# Matching a target density within crystals of space group P4/mmm

This section identifies a crystal among 10 crystals of space group P4/mmm whose density equals 8.0 g/cm³ within 0.2 g/cm³. Each candidate is calculated in turn with MACE-MPA-0 in MACE.

The candidates and their known mean atomic mass are as follows.

| candidate | mean atomic mass (u) |
|---|---|
| Sr2ZrHfO6 | 54.1 |
| ZrAlSiC | 39.6 |
| Lu2Ga8Co | 87.9 |
| ErGa5Co | 82.1 |
| TaNb4VN6 | 57.3 |
| Ca2NbPbO6 | 47.6 |
| TiCdPd2 | 93.3 |
| NaScNb2O6 | 35.0 |
| GeSnTeS | 87.8 |
| Sr2HfTiO6 | 49.8 |

Earlier results for crystals of space group P4/mmm show that those with a higher mean atomic mass mostly have a higher density, and this guides the choice of candidates. Ca2NbPbO6 comes first, with a calculated density of 5.3 g/cm³. This is too low, so we turn to a crystal with a higher mean atomic mass: ErGa5Co, with a mean atomic mass of 82.1 u, gives 7.9 g/cm³. The value matches the target of 8.0 g/cm³ within the tolerance, so this crystal ends the search after two runs.